The search covers 12 crystals of three elements, with the aim of finding an effective hole mass of 0.86 mₑ (tolerance 0.05 mₑ). Candidates were calculated one after another with MS2 in VASP 6.6.1. The table below lists the minimum direct gap of each candidate as known from earlier calculations.

```
candidate	minimum direct gap (eV)
CsLuS2 (R-3m)	3.028
HfGeO4 (Cmmm)	1.893
LaLuO3 (R-3c)	4.177
MgWN2 (P6_3/mmc)	1.849
LaScO3 (R-3c)	4.555
CdHgS2 (P-4m2)	0.518
Zr3Si5C8 (P-4)	0.613
CsCdCl3 (cubic perovskite)	2.803
Cs2HI (P4/mbm)	3.476
LaYO3 (R-3c)	4.728
Al2AsP (R3m)	2.594
SiGeO4 (Cmmm)	3.389
```

Earlier results for crystals of three elements show that those with a larger minimum direct gap mostly have a larger effective hole mass. This trend guided the choice of candidates.

1. First, Cs2HI was calculated. The result is 3.65 mₑ.
2. Too high. Moving to a smaller minimum direct gap, the next candidate is CdHgS2 (0.518 eV), which yields 0.18 mₑ.
3. The linear estimate from the last two results is a minimum direct gap of about 1.098 eV. The closest remaining candidate is Zr3Si5C8, with 0.613 eV, and it yields 0.84 mₑ.

This crystal is the one sought, and the search ends after three runs.